### Finding a crystal with a chosen elastic constant C11 among crystals with the cubic perovskite structure that contain chlorine

Aim: a crystal among 8 crystals with the cubic perovskite structure that contain chlorine with an elastic constant C11 of 55.7 GPa, within 0.9 GPa. Method: PBEsol in VASP 6.6.1, one candidate at a time. For each candidate the formation energy is available from earlier calculations and is listed here.

```json
[
  {"candidate": "TaClF3", "formation energy (eV/atom)": -2.131},
  {"candidate": "CsZnCl3", "formation energy (eV/atom)": -1.501},
  {"candidate": "KHgCl3", "formation energy (eV/atom)": -1.142},
  {"candidate": "CsPbCl3", "formation energy (eV/atom)": -1.543},
  {"candidate": "KPbCl3", "formation energy (eV/atom)": -1.429},
  {"candidate": "CsScCl3", "formation energy (eV/atom)": -2.004},
  {"candidate": "CsSnCl3", "formation energy (eV/atom)": -1.490},
  {"candidate": "CsCdCl3", "formation energy (eV/atom)": -1.528}
]
```

Guide for the search: among crystals with the cubic perovskite structure that contain chlorine, earlier results show that a higher formation energy mostly comes with a lower elastic constant C11.

I begin with CsZnCl3 and obtain an elastic constant C11 of 65.7 GPa. The value is above the target. I move to CsSnCl3, whose formation energy is higher (-1.490 eV/atom), and obtain 59.1 GPa. The last value is too high. I continue with KPbCl3, whose formation energy of -1.429 eV/atom is higher, and get 59.9 GPa. For KPbCl3, the value went the wrong way, contrary to the rule of thumb, so the formation energy does not decide everything. I go on. With the result above the target, I go to a higher formation energy and calculate KHgCl3 (-1.142 eV/atom). It gives 55.8 GPa. This is the crystal sought. The search is complete.